# Finding a target band gap in crystals that contain tellurium

Goal: among 9 crystals that contain tellurium, find one whose band gap is 2.14 eV within 0.04 eV. Calculations use rev-vdW-DF2 in Quantum ESPRESSO 7.5, one crystal at a time. All crystal structures had been relaxed with PBEsol before these calculations.

We already have the mean atomic mass for each crystal, listed below.

| candidate | structure | mean atomic mass (u) |
|---|---|---|
| Pb5Te2Se2S | Imm2 | 148.1 |
| Ge5Te2Se2S | Imm2 | 80.8 |
| Hg3Te2Se | Imm2 | 156.0 |
| Pb5Te2SeS2 | R3m | 143.4 |
| Mg3Te2Se | Imm2 | 67.8 |
| Zn3Te2Se | Imm2 | 88.4 |
| Mg3Ag2Te4 | P-43m | 88.8 |
| TaTe4 | P4/mcc | 138.3 |
| Cd3Te2Se | Imm2 | 111.9 |

Among crystals that contain tellurium, mean atomic mass and band gap mostly move in opposite directions: a higher mean atomic mass tends to mean a smaller band gap. This guides our choice.

We calculate Cd3Te2Se first and get 0.44 eV.

This is too low, so we pick a crystal with a lower mean atomic mass: Mg3Te2Se, at 67.8 u. It gives 2.12 eV.

That matches 2.14 eV. The search ends after two runs.